We ask at which biaxial strain in the (0001) plane the mean nearest-neighbour distance of BN (P6_3/mmc) reaches 1.47 Å, within 0.01 Å, and answer with rev-vdW-DF2 calculations in CP2K 2026.2. Runs are available at -3, -1.5, 0, +1.5 and +3 % and at no other setting.

The first run, at 0 %, gives 1.45 Å. It is known that stretching a crystal usually moves its atoms apart. As the present result is too low, the search continues with +1.5 % and finds 1.47 Å. That meets the target of 1.47 Å within the tolerance, and the search stops after two runs.